We look for the crystal among 12 crystals of space group Pmmm whose effective electron mass is 0.34 mₑ, within 0.02 mₑ, and calculate the effective electron mass of one candidate at a time with PBE in VASP 6.6.1.

Earlier calculations give the minimum direct gap of each candidate, as the table below lists.

```json
[
  {"candidate": "HfSn3F10", "minimum direct gap (eV)": 2.41},
  {"candidate": "Cs2Sn2I3Cl3", "minimum direct gap (eV)": 0.33},
  {"candidate": "Cs2SnPbICl5", "minimum direct gap (eV)": 1.23},
  {"candidate": "TiGeO4", "minimum direct gap (eV)": 1.30},
  {"candidate": "HfGeO4", "minimum direct gap (eV)": 1.00},
  {"candidate": "CaMgSO", "minimum direct gap (eV)": 0.60},
  {"candidate": "HfGe3F10", "minimum direct gap (eV)": 3.03},
  {"candidate": "Y2ScInN4", "minimum direct gap (eV)": 0.65},
  {"candidate": "CsCdIF2", "minimum direct gap (eV)": 2.25},
  {"candidate": "Cs2Sn2Br3Cl3", "minimum direct gap (eV)": 0.64},
  {"candidate": "HfPb3F10", "minimum direct gap (eV)": 3.47},
  {"candidate": "CsGeI2Cl", "minimum direct gap (eV)": 2.01}
]
```

Earlier results for crystals of space group Pmmm show that those with a larger minimum direct gap mostly have a larger effective electron mass, and this guides the choice of the next candidate. The search starts with Cs2SnPbICl5, whose effective electron mass comes out at 0.26 mₑ. To raise the result, the next candidate is CsGeI2Cl, whose minimum direct gap of 2.01 eV is larger. It gives 0.77 mₑ. A linear estimate calls for a minimum direct gap of about 1.35 eV. The nearest candidate still untried is TiGeO4, at 1.30 eV, and its result is 0.47 mₑ. This search ends without success. Judging by the guiding rule and the results to date, the wanted crystal should show a minimum direct gap from 1.23 eV to 1.30 eV. The candidates not yet tried all lie outside that interval. The closest value comes from Cs2SnPbICl5: 0.26 mₑ.